Sn (diamond): setting the volume per atom by varying the pressure

A volume per atom of 34.6 Å³, within 0.1 Å³, is targeted for Sn (diamond) by varying the pressure. All runs were made in VASP with r2SCAN. The available settings are limited to 0, 0.5, 1 and 2 GPa.

The initial run was done at 0.5 GPa and yields 35.0 Å³.

The value so far is too high. Since pressure lowers the volume per atom, the next run uses 1 GPa, which gives 34.6 Å³.

This falls within the tolerance, so the search is complete after two runs.